# Tuning the ionisation energy of ZnSe (zinc blende) by thickness of a film with (110) faces

The aim is to find the thickness of a film with (110) faces that brings the ionisation energy of ZnSe (zinc blende) to 5.690 eV, within 0.005 eV. Each run is a PBE calculation in VASP 6.6.1. For reference, the available settings are 4.1, 8.1, 12.2 and 16.2 Å, and no others.

We begin at 16.2 Å, which gives 5.677 eV. Since the first run already used the outermost setting and fell short, only one side of the range is left to try. With 8.1 Å, the value comes out at 5.725 eV. The target lies between the results at 8.1 Å and 16.2 Å, so the next run is at 12.2 Å, between the two. It gives 5.690 eV. This falls within the tolerance, so the search is complete.